**Locating a target density within crystals that contain nickel**

This search determines which of 14 crystals that contain nickel reaches a density of 6.642 g/cm³ within 0.200 g/cm³. The density is obtained with PBE in the unnamed code, for one candidate per run. The mean atomic mass of each candidate is already known and is listed below.

| candidate | mean atomic mass (u) |
|---|---|
| FeNi3Pd3Pt (P-4m2) | 93 |
| Ni3Ag2Ru5 (Cmmm) | 90 |
| Co3NiSb3As5 (Pm) | 81 |
| Ni7Si4 (P-6m2) | 48 |
| Mn4Al4CoNi3Si4 (P-43m) | 42 |
| MnFe4Co6Ni5 (Fmmm) | 58 |
| Ni3Cu3P4Cl4 (Imm2) | 45 |
| TaCo4Ni3Si4 (Pm) | 59 |
| LaGa2Ni (Cmmm) | 84 |
| FeNi3 (Pmmn) | 58 |
| NiO (P4_2/mmc) | 37 |
| Fe3Ni2 (C2/m) | 57 |
| FeCoNi2 (P4/mmm) | 58 |
| NiPdSi2 (Pmc2_1) | 55 |

Selection rule, valid for crystals that contain nickel: a higher mean atomic mass mostly indicates a higher density, according to earlier results.

Run 1, TaCo4Ni3Si4: 8.373 g/cm³.

The value is too high. Ni3Cu3P4Cl4, with its lower mean atomic mass of 45 u, is calculated next and yields 4.329 g/cm³.

Joining the last two results by a straight line gives a mean atomic mass of about 53 u for the target. The closest candidate left is NiPdSi2, at 55 u, which yields 6.742 g/cm³.

This crystal meets the criterion, which concludes the search.